Goal: find the biaxial strain in the (001) plane at which Ni2AsPSe6 (Cm) has a volume per atom of 19.265 Å³, within 0.040 Å³. We use LDA calculations in CP2K 2026.2. Values are available at -3.6, -2.4, -1.2 and 0 %. Other settings have no entries.

At -1.2 %, the first run gives 19.538 Å³. The last value was too high. It is known that stretching a crystal usually gives it more volume. The next run therefore uses -2.4 %, and the result is 19.248 Å³. That is within the tolerance. In total the search took two runs. By interpolation between the runs, the value 19.265 Å³ lies at about -2.33 %.